We determine the pressure at which ZnPbS2 (P-6m2) has a lattice parameter c of 17.36 Å. The tolerance is 0.05 Å. Calculations use rev-vdW-DF2 as implemented in VASP 6.6.1. Calculations are available only at 0, 0.5, 1 and 1.5 GPa.

We begin with 1 GPa, which gives 16.60 Å.

The current result is too low. It is known that pressure usually shortens the lattice parameters. This points to 0 GPa, which yields 17.33 Å. With this result inside the tolerance, the search stops.